Problem: which of 12 crystals that contain gold has a density of 10.20 g/cm³ within 0.60 g/cm³? The density is calculated one candidate at a time with PBE in VASP. The following table gives the known mean atomic mass of all candidates.

```
candidate            mean atomic mass (u)
YAuC2N2 (P-1)                        56.3
AuI3 (ReO3 type)                    144.4
CuAu (R-3m)                         130.3
Cs4Au (Im-3m)                       145.7
ZnAu2 (I4/mmm)                      153.1
Au7Pt9 (P1)                         195.9
Cu2Au (cubic Laves)                 108.0
AlAu3 (Im-3m)                       154.5
AuCF (P4/nmm)                        76.0
AuOs3 (P4/mmm)                      191.9
Au2W (antifluorite)                 192.6
Rb2AuPtF6 (Fm-3m)                    67.7
```

Earlier results for crystals that contain gold show that those with a higher mean atomic mass mostly have a higher density. This guides the choice of the next candidate. Run 1: YAuC2N2, 5.81 g/cm³. The value is below the target, which calls for a higher mean atomic mass. Cu2Au, at 108.0 u, gives 12.86 g/cm³. A straight line through the last two results puts the target at a mean atomic mass of about 88.5 u. Of the crystals left, AuCF comes nearest, with 76.0 u, and gives 10.06 g/cm³. This is the crystal sought. The search is complete after three runs.